Here the lattice parameter a of TiSi (Pnma) should come out at 6.463 Å, within 0.010 Å. The unknown is the share of Ti replaced by Mg. We search for it with PET-OMAD-S runs in UPET 0.3.1. Calculations can be run at 0, 6.25, 12.5 and 25 %, and at no other setting.

We start at 12.5 %. The result is 6.540 Å. That is too high. A second point is needed to see the trend. At 0 % the value is 6.458 Å. The target is met, so the search finishes. Between the runs, interpolation gives about 0.76 % for exactly 6.463 Å.